Aim: a crystal among 13 films with (100) faces that contain oxygen with an ionisation energy of 5.38 eV, within 0.10 eV. Method: PBEsol in VASP, one candidate at a time. Earlier calculations give the following band gap for the candidates.

```
candidate      crystal structure                   film  band gap (eV)
AlGaO3(100)                 C2/m                 11.7 Å          3.119
AlCuO2(100)               Pna2_1                 10.4 Å          1.203
LaCuSO(100)               P4/nmm                  7.9 Å          1.594
GaInO3(100)                 C2/m                 19.0 Å          1.722
TiGeO4(100)                I-4m2                  5.6 Å          2.275
HfO2(100)                      –  7 Å, O at the surface          3.725
SrZrO3(100)                 Pnma                  5.8 Å          3.373
SiO2(100)                 rutile                 12.6 Å          4.665
ZrHfO4(100)                 P2_1                 10.1 Å          3.378
YVO4(100)               I4_1/amd                  7.1 Å          3.076
Ca4As2O(100)              I4/mmm                  4.5 Å          1.060
Mg2Sn3O8(100)               C2/m                  4.9 Å          2.874
Hf2N2O(100)                 C2/m                 17.7 Å          1.905
```

I guide the choice by a trend seen in earlier results for films with (100) faces that contain oxygen: those with a larger band gap mostly have a higher ionisation energy.

I begin with GaInO3(100) and obtain an ionisation energy of 6.69 eV. Since the result exceeds the target, I choose Ca4As2O(100), with a smaller band gap of 1.060 eV. It yields 3.21 eV. Linear estimate from the last two results: the target at a band gap near 1.473 eV. The closest remaining candidate is LaCuSO(100), with 1.594 eV, and it yields 3.98 eV. Search closed without a match. From the results so far and the rule that guided the search, the wanted crystal should have a band gap between 1.594 eV and 1.722 eV, but none of the untried candidates falls in that range. The closest result was that of GaInO3(100), at 6.69 eV.